Among 12 crystals that contain tin, one is wanted with a volume per atom of 15.81 Å³, give or take 0.70 Å³. The volume per atom comes from LDA calculations in VASP, run for one candidate at a time.

Each candidate's mean atomic mass is already available, as listed here.

| candidate | structure | mean atomic mass (u) |
|---|---|---|
| Be2SiSnN4 | Aem2 | 27.6 |
| PbSnS2 | P2_1/c | 97.5 |
| Li2AgAuSn2 | P-6m2 | 92.7 |
| Sn2AsI | R-3m | 109.8 |
| IrSn2 | fluorite | 143.2 |
| Hf3SnO8 | P-4m2 | 65.2 |
| SnC | R3m | 65.4 |
| Mn3Re3Sn2 | Pm | 120.1 |
| Si3SnO8 | C2/m | 27.6 |
| V6SnPb | Pm-3 | 78.9 |
| GeSn | zinc blende | 95.7 |
| CuAg2Sn | P2_1/m | 99.5 |

Among crystals that contain tin, a higher mean atomic mass has mostly gone with a larger volume per atom in earlier results. That is a useful guide for picking the next candidate.

The first candidate is GeSn, and its volume per atom comes out as 27.80 Å³. To bring the value down, a crystal with a lower mean atomic mass is needed. Be2SiSnN4, with a mean atomic mass of 27.6 u, gives 9.42 Å³. Since the result is below the target, a crystal with a higher mean atomic mass comes next. SnC, at 65.4 u, gives 15.83 Å³. So this is the crystal in question, and the search stops after three runs.